At which thickness of a film with (10-10) faces does the electron affinity of AlN (wurtzite) come to 2.966 eV, within 0.009 eV? This is answered by PBE calculations carried out in CP2K. Only 8.1, 10.8, 13.5 and 16.3 Å are supported as settings for new runs.

The calculation at 8.1 Å yields 3.117 eV. The opening run at the outermost setting gave too high a value. The search was accordingly continued on the only side left, with 10.8 Å, for which 3.030 eV was obtained. Not far enough yet. The next run is made further on, at 16.3 Å, and gives 2.932 eV. The target lies between the results at 10.8 Å and 16.3 Å, so 13.5 Å is tried next. It gives 2.968 eV. Since the target is reached within the tolerance, the search is complete.